Finding the pressure that gives HfSnSe4 (P-3m1) a desired mean nearest-neighbour distance

This section seeks the pressure at which HfSnSe4 (P-3m1) attains a mean nearest-neighbour distance of 2.6723 Å, to within 0.0020 Å, using CHGNet 0.3.0+D3(BJ) as implemented in the chgnet package. Calculations are available only at 0, 1.5, 3 and 6 GPa, so the answer can be given only in terms of these settings.

At 0 GPa, the initial run produces 2.6931 Å. The value obtained so far is too high, and since pressure usually brings the atoms closer together, the next run was placed at 1.5 GPa, which gave 2.6797 Å. A straight line through the last two runs reaches the target at about 2.3 GPa. The nearest available setting is 3 GPa, which gives 2.6722 Å. No further calculation is required, as this result already lies within the tolerance.